## Crystals of three elements: picking a crystal by its minimum direct gap

Which of 12 crystals of three elements has a minimum direct gap of 1.850 eV, within 0.200 eV? You calculate the minimum direct gap for one candidate at a time with LDA in SIESTA 5.4.2.

We start from known values. The next table gives the formation energy of each candidate from earlier work.

```
candidate  structure  formation energy (eV/atom)
CdSn5O6           Cm                      -1.530
BSbO4       I4_1/amd                      -2.008
ZrSiC2            Cm                      -0.132
Cd3Br4F2      I4/mmm                      -1.366
ZrSiO4         F-43m                      -3.216
Pb3SO6          Cmcm                      -1.528
SrCdF4          R-3m                      -3.368
ScBN2            R3m                      -1.259
Sn2SeS3       Pmn2_1                      -0.512
TiZnCl6          R-3                      -1.613
MgBe3O4           Pm                      -2.937
Al2BP3          Imm2                      -0.412
```

Earlier results for crystals of three elements show that a higher formation energy mostly goes with a smaller minimum direct gap. We use this to choose the next candidate.

The search begins with Sn2SeS3. The calculation yields a minimum direct gap of 0.446 eV. The result lies below the target. You move to a lower formation energy and pick Cd3Br4F2 (-1.366 eV/atom), which yields 1.819 eV. That matches the target of 1.850 eV, and the search ends after two runs.